**Finding the share of K replaced by Na that gives K3TaNb2O9 (Amm2) a chosen maximum zone-centre vibration frequency**

At what share of K replaced by Na does the maximum zone-centre vibration frequency of K3TaNb2O9 (Amm2) reach 897.45 cm⁻¹, within 4.00 cm⁻¹? Calculations with MACE-MPA-0+D3(BJ) in MACE 0.3.16 answer this. Runs are possible only at 0, 33.3, 66.7 and 100 %.

A first calculation at 100 % gives 922.72 cm⁻¹. The result is too high, and the first run sat at the edge of the range. So only one direction is left. Running 33.3 % gives 888.40 cm⁻¹. The runs at 33.3 % and 100 % lie on either side of the target. A run at 66.7 %, between them, gives 907.03 cm⁻¹. Between 33.3 % and 66.7 % there is no further setting to try. Their results enclose 897.45 cm⁻¹ but lie outside the tolerance. 33.3 % comes closest, with 888.40 cm⁻¹. Interpolating gives roughly 50 %.

The runs, in the order they were carried out, are collected here.

```
share replaced (%)  max. vibration at Γ (cm⁻¹)
100                                     922.72
33.3                                    888.40
66.7                                    907.03
```